### Searching among crystals of space group P3m1 that contain lead for a given elastic constant C12

Among 9 crystals of space group P3m1 that contain lead, we look for one with an elastic constant C12 of 24.51 GPa, within 2.00 GPa. The elastic constant C12 is calculated with PBEsol in the unnamed plane-wave code for one candidate after another. Earlier calculations have already provided the volume per atom for all candidates. They are collected in the following table.

\begin{tabular}{lr}
\hline
candidate & volume per atom (Å³) \\
\hline
SnPb7 & 40.395 \\
Pb4TeSe2S & 36.077 \\
Pb2SeS & 33.208 \\
Ge11Pb & 24.141 \\
Ge3Pb2C & 24.134 \\
Si5PbC6 & 11.474 \\
Si11Pb & 21.277 \\
GePbC2 & 14.923 \\
Pb3TeSeS & 29.019 \\
\hline
\end{tabular}

We let earlier results for crystals of space group P3m1 that contain lead guide the choice. In those, a larger volume per atom mostly came with a lower elastic constant C12.

Starting with GePbC2, we obtain 72.50 GPa. The result is above the target. We therefore try Pb2SeS, with a larger volume per atom of 33.208 Å³, and obtain 56.54 GPa. Too high, then, and so the next candidate should have a larger volume per atom. We take SnPb7 (40.395 Å³) and find 25.39 GPa. That is close enough to the target of 24.51 GPa, so this crystal is our answer.